Screening crystals that contain titanium for a target band gap

Among 11 crystals that contain titanium, we search for one with a band gap of 0.818 eV within 0.060 eV, calculating each candidate separately with LDA in CP2K. For each candidate, the mean nearest-neighbour distance from earlier calculations is listed here.

| candidate | structure | mean nearest-neighbour distance (Å) |
|---|---|---|
| TiS2 | P-3m1 | 2.382 |
| TiMo | Cmmm | 2.604 |
| TiNiSi | half-Heusler | 2.364 |
| ZrTi3N4O2 | Amm2 | 1.881 |
| ZrTiNi2Ge2 | P-4m2 | 2.435 |
| TiSnO4 | I4_1md | 1.949 |
| ZrTiSn2O6 | I4mm | 1.993 |
| TiAl2PbO6 | I-42m | 1.947 |
| ZrTiSe4 | P2/c | 2.519 |
| TiSn3S8 | R-3m | 2.477 |
| TiTe2 | CdI2 type | 2.729 |

Since earlier results for crystals that contain titanium show that a larger mean nearest-neighbour distance mostly comes with a smaller band gap, the mean nearest-neighbour distance serves as a guide.

The first candidate is TiTe2, whose band gap comes out as 0.000 eV.

As the value falls short of the target, the next candidate should have a smaller mean nearest-neighbour distance. This is TiNiSi, at 2.364 Å, which gives 0.831 eV.

With this crystal the search ends after two runs.